# Finding the biaxial strain in the (001) plane at which Sc2AlInN4 (Pmmm) reaches a target minimum direct gap

Here the biaxial strain in the (001) plane is varied until the minimum direct gap of Sc2AlInN4 (Pmmm) comes to 0.790 eV, allowing 0.005 eV either way. Each run is a PBE calculation in PySCF 2.15.1. The set of settings is fixed at -1.5, -0.75, 0, +0.75 and +1.5 %, and runs outside that set are not possible.

A first run at 0 % comes out at 0.855 eV. Too high so far. To see which way the value moves, a second run at +0.75 % is needed, and it gives 0.881 eV. Fitting a straight line to the last two runs gives roughly -1.87 %. Taking the nearest available setting, -1.5 %, the result is 0.791 eV. This is within tolerance. The answer is -1.5 %, with 0.791 eV against the target of 0.790 eV, found in three runs.